The task is to find which of 12 crystals of space group C2 has a minimum direct gap of 1.36 eV, give or take 0.08 eV. Each candidate is calculated in turn with PBEsol, using GPAW.

Here is the formation energy for each candidate, as found in earlier calculations.

```
candidate    formation energy (eV/atom)
MgZn4CdS6                       -0.8879
Nb2ZnCdS7                       -0.6318
AuAsP2S7                        -0.0592
AuSbP2O7                        -1.5471
AuAsP2O7                        -1.4617
AuBiP2O7                        -1.6029
LaScHf2O7                       -3.4245
Al2CdTe2Se2                     -0.5756
Al3InHg2Se8                     -0.6161
Li2In2Te3S                      -0.6619
Ge2Se3S                         -0.2559
TiC3O8                          -1.4623
```

For crystals of space group C2, earlier results suggest a useful rule: where the formation energy is higher, the minimum direct gap is mostly smaller. This helps decide which candidate to try.

1. The first candidate is Al3InHg2Se8, whose minimum direct gap comes out at 1.26 eV.
2. The last result lies below the target, which calls for a lower formation energy. The candidate Li2In2Te3S, at -0.6619 eV/atom, yields 1.38 eV.

This result is within the tolerance, and so this crystal is the answer to the search.